The aim of this search is to find which of 11 crystals with the fluorite structure has a mean nearest-neighbour distance of 2.06 Å, within 0.05 Å. The mean nearest-neighbour distance is calculated with MACE-MPA-0 in MACE for one candidate at a time.

The following table gives the mean atomic mass of each candidate, which is known beforehand.

\begin{tabular}{lr}
\hline
candidate & mean atomic mass (u) \\
\hline
SrF2 & 41.9 \\
RuSi2 & 52.4 \\
SrBr2 & 82.5 \\
TiO2 & 26.6 \\
SrCl2 & 52.8 \\
SrI2 & 113.8 \\
NiSi2 & 38.3 \\
HfH2 & 60.2 \\
AuBi2 & 205.0 \\
NiMo2 & 83.5 \\
CoMo2 & 83.6 \\
\hline
\end{tabular}

Earlier results suggest a useful rule for crystals with the fluorite structure: where the mean atomic mass is higher, the mean nearest-neighbour distance is mostly larger as well. The search followed this rule in choosing candidates.

The first calculation is made for CoMo2 and gives 2.47 Å.

This is too high, so a crystal with a lower mean atomic mass is tried next: SrF2, whose mean atomic mass is 41.9 u. It gives 2.55 Å.

For SrF2, the value moved away from the target rather than towards it. The mean atomic mass therefore does not determine the outcome on its own, and the search goes on. Since the result lies above the target, the next candidate should have a lower mean atomic mass. This is TiO2, with 26.6 u, and its calculation gives 2.09 Å.

This crystal therefore meets the target of 2.06 Å, and no further candidates need to be examined.